The task is to find the thickness of a hydrogen-capped film with (11-20) faces that gives SiGe (R-3m) a band gap of 1.30 eV within 0.06 eV. Each run is a PBEsol calculation in VASP 6.6.1. Before these calculations, the structures had been relaxed with PBE. Runs are restricted to the following settings: 4, 6, 7.9 and 9.9 Å.

A first calculation at 7.9 Å returns 1.04 eV. The result lies below the target, so a second point is needed to find the direction. At 9.9 Å the value is 0.87 eV. The last change went in the wrong direction, so the next run is at 4 Å on the other side. That gives 1.99 eV. The target is bracketed by 4 Å and 7.9 Å. A run at 6 Å, in between, gives 1.34 eV. That result is within the tolerance of the target, which ends the search.